## Finding the biaxial strain in the (0001) plane that gives SiSn3O8 (R-3) a chosen band gap

At which biaxial strain in the (0001) plane does the band gap of SiSn3O8 (R-3) come to 1.438 eV, within 0.010 eV? This is answered with PBE in GPAW 26.7.0. The structures used here come from an earlier relaxation with PBEsol. Runs are available only at -1, -0.5, +0.5 and +1 %.

The search starts at +0.5 %. This gives 1.294 eV. This lies below the target. To find the direction, a second run is made at -1 %. The result is 1.512 eV. A straight line through the last two points crosses the target at about -0.49 %. The run at -0.5 %, the nearest setting, gives 1.438 eV. This lies close enough to the target of 1.438 eV. The search stops after three runs.